Biaxial strain in the (100) plane required for a target minimum direct gap of Ta2O5 (Cmmm)

At which biaxial strain in the (100) plane does the minimum direct gap of Ta2O5 (Cmmm) reach 5.233 eV, within 0.020 eV? Calculations with DD-RSH-CAM+SOC in the unnamed code answer this. Structures had been relaxed with HSE06 before these calculations. The accessible settings are limited to 0, +1.2, +2.4 and +3.6 %.

Starting at 0 % gives 5.335 eV.

Since the first run, at an extreme setting, came out too high, only the settings on one side remain. Setting +1.2 % follows and gives 5.238 eV. The target 5.233 eV is met within the tolerance, which ends the search after two runs.